## Finding a crystal with a chosen ionisation energy among films that contain selenium

Among 16 films that contain selenium, we search for one with an ionisation energy of 5.685 eV within 0.060 eV, calculating each candidate separately with PBE in VASP. Values of band gap from earlier calculations are collected for all candidates in the following table.

| candidate | crystal structure | film | band gap (eV) |
|---|---|---|---|
| PtSnSe4(110) | Imma | 5.4 Å | 0.1 |
| Ga4CdAs4Se(11-20) | R3m | 6.2 Å | 0.6 |
| Cd3TeSeS(11-20) | P3m1 | 4.4 Å | 2.0 |
| Hg5Te3Se2(11-20) | R3m | 4.6 Å | 1.2 |
| Hg2TeSe(11-20) | R3m | 6.9 Å | 0.7 |
| Zn2Hg2SeS3(11-20) | P3m1 | 6.1 Å | 1.6 |
| Cd5Te3Se2(010) | Cm | 4.6 Å | 1.9 |
| Hg3TeSe2(010) | Imm2 | 6.8 Å | 0.5 |
| MgZn3SeS3(11-20) | R3m | 7.9 Å | 2.5 |
| Mg3Se2S(11-20) | P3m1 | 4.2 Å | 3.2 |
| ZnBe3TeSe2S(010) | Cm | 15.2 Å | 1.7 |
| ZrHfSeO3(010) | – | 10 Å, Se at the surface | 1.9 |
| Cd3Te2Se(10-10) | – | 12 Å, Se at the surface | 1.1 |
| Cd3Hg2SeS4(11-20) | R3m | 8.5 Å | 1.2 |
| Pb3Te2Se(10-10) | P-3m1 | 15.8 Å | 0.6 |
| CuSbSe2(010) | Pnma | 6.1 Å | 0.8 |

For films that contain selenium, earlier results show that a larger band gap mostly goes with a higher ionisation energy, and the choice of candidates followed this trend. We start with Hg5Te3Se2(11-20), which gives an ionisation energy of 5.204 eV. Because this is too low, we move to a larger band gap and calculate Cd3TeSeS(11-20), whose band gap is 2.0 eV. This gives 5.717 eV. The search stopped here, since this crystal gives the required value within the tolerance.